# Matching a target minimum direct gap among crystals of two elements

Among 10 crystals of two elements, we look for one with a minimum direct gap of 1.3 eV, within 0.1 eV, calculating each candidate separately with LDA in CP2K 2026.2.

The table lists the volume per atom of each candidate, taken from earlier calculations.

```
candidate    structure  volume per atom (Å³)
TiC        zinc blende                 12.49
MgSe       zinc blende                 25.91
SiGe              Ama2                 20.61
Si2Ge             Imma                 20.25
CaO2            I4/mmm                 11.42
Ge5Sn             P2_1                 21.30
AlN        zinc blende                 10.17
Si5Ge11           P3m1                 21.01
Si13C               R3                 17.80
Sc2O3              R3m                 11.72
```

For crystals of two elements, earlier results suggest that the volume per atom and the minimum direct gap tend to move in opposite directions. Candidates with a larger volume per atom are therefore expected to have a smaller minimum direct gap. First in line is Sc2O3, with a calculated value of 3.5 eV. This is too high, so a crystal with a larger volume per atom is tried next: Si2Ge, whose volume per atom is 20.25 Å³. It gives 0.9 eV. A linear estimate based on the last two results points to a volume per atom of about 18.94 Å³, and Si13C, the nearest remaining candidate at 17.80 Å³, yields 1.3 eV. This crystal meets the target within the tolerance, which ends the search after three runs.